# Screening of crystals that contain molybdenum by mean nearest-neighbour distance

Among 13 crystals that contain molybdenum, the one with a mean nearest-neighbour distance of 2.20 Å, within 0.03 Å, is sought. The mean nearest-neighbour distance is calculated with PBEsol in the unnamed code for one candidate at a time. Before the search, the mean atomic mass of each candidate is already available, as shown in the following table.

| candidate | structure | mean atomic mass (u) |
|---|---|---|
| RuMo | WC type | 98.51 |
| NbWMo2 | Heusler | 117.16 |
| W3Mo | P2/m | 161.87 |
| Zr2TiMoN4 | I-4m2 | 47.79 |
| MoSe3O12 | P4 | 32.80 |
| KLaMoO4 | P4/nmm | 48.28 |
| Nb3Al2Mo3 | R32 | 77.57 |
| WMo2C3 | P-6m2 | 68.63 |
| Mo3SiC2 | P6_3/mmc | 56.66 |
| WMoSi2C4 | P3m1 | 48.00 |
| HfNbMo2N4 | P3m1 | 64.92 |
| CoMoSi4 | P4/mmm | 44.54 |
| WMoN2 | P-3m1 | 76.95 |

In earlier results for crystals that contain molybdenum, the mean nearest-neighbour distance is mostly larger when the mean atomic mass is higher. The selection of candidates is based on this.

A first calculation is made for RuMo, yielding 2.71 Å. The last result exceeds the target. A candidate with a lower mean atomic mass is therefore calculated: Zr2TiMoN4 (47.79 u), which yields 2.16 Å. A linear estimate from the last two results places the target near a mean atomic mass of 51.48 u. The closest remaining candidate is KLaMoO4, at 48.28 u, which yields 2.13 Å. Contrary to expectation, KLaMoO4 gives a value further from the target. This indicates that the mean atomic mass is not all that counts, and further candidates are considered. A higher mean atomic mass is sought in the next candidate because the last result lies below the target. This leads to Mo3SiC2, with 56.66 u, which gives 2.20 Å. With this result inside the tolerance, the crystal is identified as the one sought, after four runs.